Which of 12 films with (001) faces has an ionisation energy of 6.9 eV, within 0.1 eV? We answer this by calculating the ionisation energy with PBEsol in VASP, one candidate after the other.

The table below lists the mean nearest-neighbour distance of every candidate, as known from earlier calculations.

| candidate | crystal structure | film | mean nearest-neighbour distance (Å) |
|---|---|---|---|
| InAuCl2(001) | – | 9 Å, Au at the surface | 2.415 |
| SiGeO4(001) | P2_1 | 21.1 Å | 1.653 |
| Y2HfO5(001) | Cmcm | 5.4 Å | 2.061 |
| Na3PS3O(001) | – | 14 Å, O at the surface | 2.240 |
| MgWO4(001) | P2/c | 9.9 Å | 1.853 |
| Sr2TiO4(001) | I4/mmm | 18.8 Å | 2.114 |
| CsSbO2(001) | C2/c | 9.4 Å | 2.204 |
| CsReO4(001) | I4_1/amd | 11.0 Å | 1.964 |
| Bi2O3(001) | P-42_1c | 5.5 Å | 2.115 |
| HfSO(001) | P2_13 | 8.5 Å | 2.135 |
| SrS(001) | rock salt | 14.9 Å | 2.960 |
| YWN3(001) | C2/c | 11.6 Å | 1.923 |

Among films with (001) faces, a larger mean nearest-neighbour distance has mostly gone with a lower ionisation energy in earlier results, and the search uses this to choose the next candidate.

For the first candidate, Na3PS3O(001), the calculation gives 4.9 eV.

Since the value is too low, we pick SiGeO4(001), whose mean nearest-neighbour distance is smaller at 1.653 Å. The calculation gives 8.1 eV.

The linear estimate from the last two results is a mean nearest-neighbour distance of about 1.873 Å. We take MgWO4(001), the nearest candidate left with 1.853 Å, and obtain 7.2 eV.

Fitting a straight line to the last two results places the target at a mean nearest-neighbour distance of about 1.920 Å. YWN3(001), at 1.923 Å, is the closest of those left, and its result is 5.7 eV.

After four runs, the workflow stops without finding a suitable crystal. The earlier results and the search rule point to a mean nearest-neighbour distance between 1.853 Å and 1.923 Å. No candidate left to try lies in that interval, and the nearest value we obtained was 7.2 eV, for MgWO4(001).